### Reaching a set density in MoB (I4_1/amd) by adjusting the biaxial strain in the (100) plane

At which biaxial strain in the (100) plane does the density of MoB (I4_1/amd) come to 8.616 g/cm³, within 0.020 g/cm³? Calculations with PET-OMAD-S in UPET 0.3.1 answer this. At present, the runs are limited to 0, +1, +2 and +3 %.

At +2 %, the starting run gives 8.504 g/cm³. The value so far is too low. Since stretching a crystal usually lowers its density, the next run uses 0 %, which gives 8.722 g/cm³. A straight line through the last two runs reaches the target at about +1.0 %. The nearest available setting is +1 %, which gives 8.613 g/cm³. This is within the tolerance, so the search ends here.

Below is a record of each run described so far, listed in the order in which it was carried out.

| strain (%) | density (g/cm³) |
|---|---|
| 2 | 8.504 |
| 0 | 8.722 |
| 1 | 8.613 |